Using GFN1-xTB in tblite, we look for the strain along [100] under uniaxial stress at which Si5Sn3 (Cmm2) reaches a transverse strain of −0.560 %, allowing a deviation of 0.070 %. We cannot choose the setting freely, because runs are possible only at -2, -1, +1 and +2 %.

Our first run is at +1 %. It gives −0.356 %. Our current result is too high. We know from physics that a crystal that is stretched in one direction usually shrinks across it. This points to +2 % as the next setting, and the calculation gives −0.700 %. The settings +1 % and +2 % are neighbours in the available range, and the target of −0.560 % lies between their results, yet neither result falls within the tolerance. The closer of the two is +2 %, with −0.700 %. A straight line between the two results reaches the target at about +1.6 %.